Which of 9 crystals that contain phosphorus has an elastic constant C12 of 44.19 GPa, within 1.00 GPa? To find out, the elastic constant C12 is calculated with r2SCAN+D3(BJ)-ATM in the unnamed plane-wave code for one candidate at a time. Earlier calculations provide the formation energy of every candidate. These values are collected in the following table.

| candidate | formation energy (eV/atom) |
|---|---|
| In2SbP (P-4m2) | −0.2341 |
| AlBPN (P3m1) | −0.8943 |
| AlGa2As2P (P3m1) | −0.5191 |
| InBPN (P3m1) | −0.2632 |
| Al2InSbP2 (P3m1) | −0.4138 |
| GaBPN (P3m1) | −0.5273 |
| Al3AsP2 (P3m1) | −0.6844 |
| In4SbP3 (P-43m) | −0.2839 |
| Al2PN (R3m) | −0.8109 |

For crystals that contain phosphorus, earlier results indicate that the elastic constant C12 is mostly lower where the formation energy is higher. The choice of candidates follows this trend.

The first candidate is AlGa2As2P. Its elastic constant C12 is 47.42 GPa.

Too high. Following the rule of thumb, we move to a higher formation energy and calculate Al2InSbP2 (−0.4138 eV/atom), which gives 44.46 GPa.

This crystal therefore meets the target of 44.19 GPa within the tolerance, and the search ends after two runs.